# Search of crystals of space group Pm for a wanted degree of spin polarisation near the Fermi level

To find a crystal among 11 crystals of space group Pm with a degree of spin polarisation near the Fermi level of 32.0 % (within 2.0 %), I calculated candidates one at a time using PBE in the unnamed plane-wave code. The table lists the known mean atomic mass for each candidate.

\begin{tabular}{lr}
\hline
candidate & mean atomic mass (u) \\
\hline
NbCo3Ir3Mo & 118 \\
Fe2CoNiB4 & 34 \\
Mn3FeP4 & 43 \\
FeGe3Te2SeS & 80 \\
FeMoBiP & 98 \\
FeMoPbP & 97 \\
Hf2Ti2VSi3 & 73 \\
TaCo3Ir3Mo & 129 \\
Mn3FeAs4 & 65 \\
TaVSe5 & 90 \\
Hf2Ta3MnSb2 & 150 \\
\hline
\end{tabular}

Among crystals of space group Pm, a higher mean atomic mass mostly goes with a lower degree of spin polarisation near the Fermi level, at least in earlier results. That is a useful guide here. A first run on FeMoBiP yields 7.4 %. That is too low, so a crystal with a lower mean atomic mass comes next: Mn3FeAs4, whose mean atomic mass is 65 u. It gives 47.0 %. Based on a straight line through the previous two results, a mean atomic mass of about 78 u should do it. That makes FeGe3Te2SeS (80 u) the best choice left, and it gives 91.5 %. That moved away from the target for FeGe3Te2SeS, so the rule based on mean atomic mass clearly has limits. Since the result is above the target, I picked FeMoPbP, with a higher mean atomic mass of 97 u, and got 30.7 %. This crystal matches 32.0 % within tolerance, which ends the search.